Calculations with PBE+D3(BJ) in SIESTA 5.4.2 are used to determine the biaxial strain in the (0001) plane at which the effective hole mass of La2SO2 (P-3m1) equals 1.90 mₑ, within 0.02 mₑ. It is assumed that runs are possible at 0, +0.8, +1.6 and +2.4 % and at no other settings.

First, the calculation is carried out at 0 %. The result is 1.66 mₑ. The first run is made at an extreme setting and yields a value that is too low. The remaining settings all lie on one side of it, so +0.8 % is chosen next. The result is 1.79 mₑ. The linear estimate from the last two runs is about +1.48 %. Since +1.6 % is the nearest available setting, it is chosen, and it gives 1.89 mₑ. The result agrees with the target within the tolerance, so the search is stopped after three runs.